# Reaching a wanted band gap in Al2TeSe (single layer) by adjusting the share of Se replaced by S

The question for Al2TeSe (single layer) is this: at which share of Se replaced by S does its band gap come to 2.02 eV, within 0.03 eV? Calculations with r2SCAN in GPAW will tell us. The only settings at which we can run the calculation are 0, 25, 50, 75 and 100 %.

The search opens with a run at 75 %, which gives 1.59 eV.

That lies below the target. With only one run we do not yet know which way to move, so we add a run at 50 %, which yields 1.74 eV.

Fitting a straight line to the last two points, we expect the target at about 3 %, so the next run is at 0 %, the nearest available setting. It yields 2.02 eV.

This meets the target of 2.02 eV within the tolerance, which brings the search to an end.